For MgMn5Se3S3 (P3m1), we search for the biaxial strain in the (10-10) plane that gives a mean nearest-neighbour distance of 2.460 Å, with a tolerance of 0.002 Å. The calculations use PBE in VASP. The available settings are -3, -1.5, 0, +1.5 and +3 %. Nothing in between can be computed.

The first setting is 0 %, which gives 2.481 Å.

The result so far is too high. Since stretching a crystal usually moves its atoms apart, the next run uses -3 %, which gives 2.460 Å.

That falls within the tolerance, so the search is finished.